To find the pressure that brings the density of HfWO5 (I4mm) to 5.469 g/cm³ (within 0.020 g/cm³), I ran a series of MACE-MPA-0 calculations in MACE. For this I'm restricted to runs at 0, 1.5, 3, 4.5 and 6 GPa.

At 0 GPa the first calculation gives 5.255 g/cm³. At this point the value is too low. Since pressure raises the density, I moved to 1.5 GPa, which gave 5.332 g/cm³.

A straight line through the last two runs reaches the target at about 4.2 GPa. The nearest setting I can use is 4.5 GPa, which gives 5.478 g/cm³. That is within the tolerance, so I stopped there.